### How to tune the density of TaNb4VN6 (P4/mmm) through the pressure

Our goal is a density of 9.38 g/cm³ for TaNb4VN6 (P4/mmm), within 0.01 g/cm³, and the setting we can change is the pressure. We find it by running PBEsol calculations in VASP 6.6.1. Before we look for an answer, keep in mind that calculations can only be run at a fixed set of settings, namely 0, 2.5, 5 and 10 GPa.

Our first calculation is at 0 GPa, and the result is 9.31 g/cm³. At this point the result is too low. Here a basic fact helps us: pressure raises the density. Following it, we choose 5 GPa for the next run and obtain 9.44 g/cm³. A linear estimate from the last two runs puts the target at about 2.7 GPa. The nearest setting we can use is 2.5 GPa, which gives 9.38 g/cm³. That result lies within the tolerance, and we can stop here. The search took three runs.